For ZnS (zinc blende), a volume per atom of 25.69 Å³ is targeted, with a tolerance of 0.30 Å³. The share of Zn replaced by Cd is varied, and each setting is calculated with PBE in GPAW. The calculations are available only at the following settings: 0, 25, 50, 75 and 100 %.

Starting at 75 %, the calculation returns 24.33 Å³. This value is too low. A single run does not show which way to go, so a second run is made at 25 %. It gives 21.49 Å³. A straight line through the last two runs reaches the target at about 99 %. The nearest available setting is 100 %, which gives 25.88 Å³. The result meets the target of 25.69 Å³ within the tolerance. No further run is needed, and the search ends after three runs.

The complete set of runs is given below in the order of execution.

| share replaced (%) | volume per atom (Å³) |
|---|---|
| 75 | 24.33 |
| 25 | 21.49 |
| 100 | 25.88 |